A Fermi velocity target and a screen of crystals that contain fluorine

Which of these 13 crystals that contain fluorine has a Fermi velocity of 3.61 ×10⁵ m/s, give or take 0.20 ×10⁵ m/s? One candidate at a time, PBEsol calculations in GPAW 26.7.0 answer that.

Each candidate's mean atomic mass is already available and listed here.

```
candidate          mean atomic mass (u)
TaTeF2 (P4/mmm)                    86.6
Zr2HF (P-4m2)                      50.6
SnSbF (P-6m2)                      86.5
Cd2NF (R-3m)                       64.5
Co2NF (R3m)                        37.7
VO2F (P4/mmm)                      25.5
VTeF2 (P4/mmm)                     54.1
Mn2NF (R-3m)                       35.7
SnPbPF (Amm2)                      94.0
Fe2NF (R3m)                        36.2
SnBiF (P-6m2)                     115.6
CuF (zinc blende)                  41.3
TaSF2 (P4/mmm)                     62.8
```

The choice is guided by a trend seen in earlier results for crystals that contain fluorine: a higher mean atomic mass mostly goes with a higher Fermi velocity.

1. Starting with CuF, the result is 0.93 ×10⁵ m/s.
2. Too low. Moving to a higher mean atomic mass, the next candidate is SnSbF at 86.5 u, giving 7.05 ×10⁵ m/s.
3. Drawing a straight line through the last two points, the target sits near a mean atomic mass of 61.1 u. The closest remaining candidate is TaSF2 at 62.8 u, which gives 5.18 ×10⁵ m/s.
4. Since the result is above the target, I picked Zr2HF, with a lower mean atomic mass of 50.6 u, and got 3.48 ×10⁵ m/s.

Close enough: this is the crystal that was wanted.